Among 13 films that contain calcium, a crystal is sought whose density of states near the Fermi level equals 1.0 states/eV per atom, within 0.1 states/eV per atom. Each candidate is calculated in turn with PBEsol in Quantum ESPRESSO. Earlier calculations give the mean nearest-neighbour distance of each candidate, as listed below.

```
candidate         crystal structure                     film  mean nearest-neighbour distance (Å)
CaHfZnIr(110)                 F-43m                    7.0 Å                                2.729
CaLi2(100)                   I4/mmm                    5.7 Å                                3.215
CaCoNiP2(100)                 I-4m2                    5.7 Å                                2.312
Ca2CuCl2O2(100)              I4/mmm                    7.7 Å                                2.257
Ba2Ca3(110)                       –  10 Å, Ba at the surface                                3.798
CaNi2Si(10-10)             P6_3/mmc                   10.3 Å                                2.427
Ca3La2(110)                       –  10 Å, La at the surface                                3.750
CaYSi2(001)                       –    8 Å, Y at the surface                                2.725
CaSi2(11-20)                   R-3m                    5.8 Å                                2.546
CaAl2Si2(11-20)               P-3m1                    6.2 Å                                2.574
Ca2MgSi2Pb(010)                   –   9 Å, Pb at the surface                                2.818
Ba2Ca5(100)                    C2/m                   19.7 Å                                3.827
Ca3Co6As4P2(101)                  –   11 Å, P at the surface                                2.350
```

Previous results show a trend within films that contain calcium: a larger mean nearest-neighbour distance mostly goes with a higher density of states near the Fermi level. The search uses this to choose. The first candidate is CaSi2(11-20), with a calculated density of states near the Fermi level of 0.4 states/eV per atom. The value is below the target. Moving to a larger mean nearest-neighbour distance, the search turns to CaLi2(100) (3.215 Å), which gives 1.0 states/eV per atom. In total two runs were needed to find the crystal that was looked for.